My target is a mean nearest-neighbour distance of 2.401 Å for ScAlP2 (P3m1), with a tolerance of 0.004 Å. I vary the pressure and calculate each setting with PET-OMat-S in UPET. My runs are restricted to 0, 1, 2 and 4 GPa.

My first calculation was at 0 GPa. The result is 2.429 Å. The value so far was too high. Since pressure usually brings the atoms closer together, I moved to 1 GPa, on the side this points to, and obtained 2.418 Å. On a linear estimate through the last two runs, the target lies at about 2.5 GPa. I used 2 GPa, the nearest available, and obtained 2.408 Å. I kept going in the same direction, to 4 GPa, since the last step was not large enough. This gave 2.389 Å. The results for 2 GPa and 4 GPa, two neighbouring settings, bracket the target of 2.401 Å, but both are outside the tolerance, so the search ends without a match. My closest result is 2.408 Å, for 2 GPa. A straight line between the two results meets the target at about 2.7 GPa.